Our task is to find the strain along [11-20] under uniaxial stress that brings the density of RhMo (WC type) to 11.505 g/cm³, within 0.004 g/cm³. Each trial is a calculation with PBEsol, run in VASP. Runs can only be made at 0, +0.75, +1.5 and +2.25 %.

Our first run is at 0 %. It yields 11.536 g/cm³. Here the result is too high. Since stretching a crystal usually lowers its density, we can tell where to look rather than guess. The next run uses +0.75 %, and it yields 11.507 g/cm³. That is close enough to 11.505 g/cm³, and we can stop here.